Among 12 crystals of three elements, one with an effective hole mass of 1.3 mₑ is sought. The tolerance is 0.1 mₑ. Candidates are calculated one after another with PBE in SIESTA. Previous calculations provide the minimum direct gap of all candidates. The table below lists them.

```
candidate         minimum direct gap (eV)
SiGe5N8 (R-3m)                       1.78
VAg3O4 (C2/c)                        1.16
Al2AsP (P2_1/m)                      0.44
YIn2N3 (P-3m1)                       0.69
PbAs2S4 (Pnma)                       0.89
GaInP2 (P-4m2)                       0.85
ScGa2N3 (Cm)                         2.01
RbTlF4 (P4/mbm)                      2.70
Cs4Cu6Te5 (P31m)                     2.02
ScBN2 (P3m1)                         2.12
Al4N3F3 (C2)                         3.04
MgZnO2 (Pm)                          1.81
```

For crystals of three elements, earlier results link minimum direct gap and effective hole mass. A higher value of one mostly comes with a higher value of the other. The choice of candidates follows this.

The search starts with SiGe5N8. The result is 0.8 mₑ. This result is too low. A crystal with a larger minimum direct gap is therefore next. This is RbTlF4, with a minimum direct gap of 2.70 eV. It gives 1.3 mₑ. This value is close enough to the target. No further crystal is checked.